A worked search: longitudinal speed of sound across crystals that contain aluminium

Among 12 crystals that contain aluminium, we look for a longitudinal speed of sound of 4.78 km/s. Anything within 0.10 km/s will do. The longitudinal speed of sound comes from PBEsol calculations in the unnamed code, done for one candidate after another.

Before we start, here is the mean nearest-neighbour distance of each candidate, taken from earlier calculations.

\begin{tabular}{lrr}
\hline
candidate & structure & mean nearest-neighbour distance (Å) \\
\hline
TiAlCu & half-Heusler & 2.489 \\
Al3CoCu & P3m1 & 2.409 \\
TiTaAlW & F-43m & 2.748 \\
AlGaInAs3 & P6\_3mc & 2.483 \\
Al4CoNi3 & Im-3m & 2.472 \\
Al3InN4 & P-43m & 1.939 \\
Al5GaAs3N3 & P3m1 & 2.066 \\
BaAlSi & P-6m2 & 2.830 \\
AlGa5As3P3 & Pm & 2.389 \\
AlIn2BiAs2 & Cm & 2.576 \\
MnAlNiRh & Pmmm & 2.528 \\
Ta6Al7 & R-3m & 2.622 \\
\hline
\end{tabular}

Among crystals that contain aluminium, a larger mean nearest-neighbour distance mostly goes with a lower longitudinal speed of sound. This guides our choice.

1. Our first calculation is for MnAlNiRh. It gives 6.02 km/s.
2. Since the value exceeds the target, the next candidate should have a larger mean nearest-neighbour distance. This is TiTaAlW, at 2.748 Å, which yields 4.83 km/s.

This crystal is the one we were looking for.